The task: find among 12 crystals of space group Pmmm one whose density of states near the Fermi level is 0.73 states/eV per atom, within 0.02 states/eV per atom. I worked through the candidates one at a time with r2SCAN+SOC in the unnamed code. Here is the mean nearest-neighbour distance of each candidate, as found in earlier calculations.

| candidate | mean nearest-neighbour distance (Å) |
|---|---|
| IrRuWMo | 2.74 |
| Ta3MoC4 | 2.21 |
| AlIrWMo | 2.64 |
| TiTa3C4 | 2.20 |
| ZrTa3C4 | 2.24 |
| Al5Ru | 2.61 |
| Ti3NbN4 | 2.12 |
| Ta3AgPtW3 | 2.77 |
| Al5Cu | 2.71 |
| Al5Ir | 2.66 |
| PtIrWMo | 2.73 |
| HfTa3C4 | 2.23 |

Earlier results offer a useful hint for crystals of space group Pmmm. Those with a larger mean nearest-neighbour distance mostly also have a higher density of states near the Fermi level, so I chose with that in mind.

1. The first candidate is Ti3NbN4, and its density of states near the Fermi level comes out as 0.40 states/eV per atom.
2. The result is below the target, so I picked Al5Ir, whose mean nearest-neighbour distance is larger at 2.66 Å. It gives 0.36 states/eV per atom.
3. The result for Al5Ir moved away from the target, against the rule of thumb, so the mean nearest-neighbour distance is not all that counts. I carried on with the search. Falling short of the target, I turned to a crystal with a larger mean nearest-neighbour distance, IrRuWMo at 2.74 Å. It gives 0.74 states/eV per atom.

This crystal fits the target of 0.73 states/eV per atom, and I stopped there after three runs.